We search 14 crystals of three elements for one with a quasiparticle mass enhancement of 1.259, within 0.020. Each candidate is calculated separately with PBEsol+DMFT in w2dynamics. Geometries were taken from an earlier relaxation with r2SCAN. DMFT describes the paramagnet at 600 K. Earlier calculations give the maximum lasting d-shell moment of each candidate. They are listed below.

| candidate | max. lasting moment of a d shell (μB) |
|---|---|
| NbRuO4 (Pmn2_1) | 0.35 |
| Ti2Nb4C3 (P-3m1) | 0.11 |
| Zr6NiSn2 (P-62m) | 0.04 |
| NiPdGe2 (P2_1/m) | 0.04 |
| TiNbCo4 (F-43m) | 0.28 |
| TiNb2Si6 (C222) | 0.05 |
| NbSiC2 (R3m) | 0.07 |
| In3NiAg (P3m1) | 0.01 |
| Co2Sn3Pb (Fmm2) | 0.22 |
| Ta4NbC4 (I4/m) | 0.13 |
| Nb6CoRh (Pm-3) | 0.33 |
| NbMoAs4 (P2/m) | 0.14 |
| W3MoN4 (P-6m2) | 0.13 |
| ZrTiC2 (P-3m1) | 0.06 |

For crystals of three elements, those with a larger maximum lasting d-shell moment mostly have a larger quasiparticle mass enhancement. We use this to choose the next candidate.

First candidate: Ta4NbC4, with 1.037.

Below target. Nb6CoRh has a larger maximum lasting d-shell moment, 0.33 μB, and gives 1.245.

That matches 1.259. The search ends after two runs.